Using PET-OMAD-S in UPET 0.3.1, we calculate the longitudinal speed of sound of 11 crystals that contain sulfur one at a time until one lies within 0.10 km/s of 5.98 km/s. Earlier calculations give the volume per atom for every candidate. These values are collected in the following table.

| candidate | volume per atom (Å³) |
|---|---|
| Hg2TeS (R3m) | 29.879 |
| CdPbS2 (R-3m) | 22.541 |
| Al3GaTe2S4 (Cm) | 24.965 |
| Ta2Nb2TeC2S (Pmn2_1) | 14.579 |
| Ti5S4 (I4/m) | 15.927 |
| IrSbS (Pmn2_1) | 18.977 |
| NaTiS2 (R-3m) | 17.538 |
| Mg6SeS5 (P-62m) | 17.979 |
| TaInSe2S2 (P2_1/c) | 21.140 |
| VCu3S4 (I-42m) | 17.207 |
| SnS (rock salt) | 23.630 |

Earlier results for crystals that contain sulfur suggest a rule. Those with a larger volume per atom mostly show a lower longitudinal speed of sound, and this steers the choice.

The first candidate is SnS. Its longitudinal speed of sound comes out as 4.25 km/s. This is too low, so the next candidate has a smaller volume per atom: VCu3S4, with 17.207 Å³. It gives 5.18 km/s. We need a higher value and therefore a smaller volume per atom. The next candidate, Ta2Nb2TeC2S (14.579 Å³), yields 5.90 km/s. With this result the target of 5.98 km/s is met, and the search among the crystals is complete.